The question is which of 12 films with (11-20) faces that contain selenium has an ionisation energy of 4.9 eV, within 0.1 eV. I calculated the ionisation energy for one candidate at a time, with r2SCAN in GPAW. Earlier calculations give the band gap of each candidate. Here they are:

```
candidate          crystal structure    film  band gap (eV)
MgSe(11-20)                 wurtzite   8.4 Å            3.5
Mg3HgSe2S2(11-20)               P3m1  10.4 Å            2.2
Mg3Se2S(11-20)                  P3m1   8.3 Å            3.5
ZnCd2TeSe2(11-20)               P3m1   8.8 Å            1.8
Zn3SeS2(11-20)                  P3m1   3.9 Å            3.2
Cd2TeSe(11-20)                  P3m1   4.5 Å            2.6
Zn2BeSe2S(11-20)                P3m1   7.6 Å            3.0
Ca3SeS2(11-20)                 P-6m2  10.0 Å            2.5
MgCdSeS(11-20)                  P3m1   6.2 Å            2.8
ZnHgSeS(11-20)                   R3m   8.1 Å            1.6
GeSn2Te2Se(11-20)               P3m1   4.3 Å            1.1
ZnCdTeSe(11-20)                  R3m   4.3 Å            2.5
```

Earlier results for films with (11-20) faces that contain selenium show that those with a larger band gap mostly have a higher ionisation energy. I used that to choose among the candidates.

The search began with MgCdSeS(11-20). That gives 6.2 eV. That is too high. So the next candidate has a smaller band gap: GeSn2Te2Se(11-20), at 1.1 eV. It gives 4.9 eV. That settles it, after two runs in total.